This search goes through 12 films that contain nitrogen looking for an ionisation energy of 5.925 eV, within 0.100 eV. We run r2SCAN in GPAW on one candidate at a time. For the geometry, we relied on structures relaxed earlier with PBEsol. The table below collects the band gap of each candidate, taken from earlier calculations.

| candidate | crystal structure | film | band gap (eV) |
|---|---|---|---|
| Ga3AlN4(010) | Cm | 4.7 Å | 1.92 |
| AlGaAsN(11-20) | P3m1 | 5.4 Å | 0.84 |
| Ca2ZnN2(110) | I4/mmm | 10.0 Å | 1.25 |
| AlGaPN(11-20) | P3m1 | 5.3 Å | 1.41 |
| InN(110) | zinc blende | 7.1 Å | 0.81 |
| GaInAsN(11-20) | P3m1 | 7.5 Å | 0.88 |
| GaN(10-10) | wurtzite | 5.5 Å | 2.38 |
| YScN2(110) | P4/mmm | 11.7 Å | 0.39 |
| Li3N(10-10) | P6/mmm | 15.6 Å | 1.20 |
| YN(001) | – | 7 Å, Y at the surface | 0.71 |
| AlN(10-10) | wurtzite | 16.2 Å | 3.29 |
| YSc2N3(010) | Immm | 6.9 Å | 0.56 |

For films that contain nitrogen, past results suggest that a higher ionisation energy usually comes with a larger band gap. We pick candidates with that in mind.

1. The search opens with YSc2N3(010). Its ionisation energy is 3.438 eV.
2. To bring the value up to the target, we chose a crystal with a larger band gap, namely GaN(10-10) at 2.38 eV. The result is 5.989 eV.

With that, we have found the crystal we wanted, and no further candidates need checking.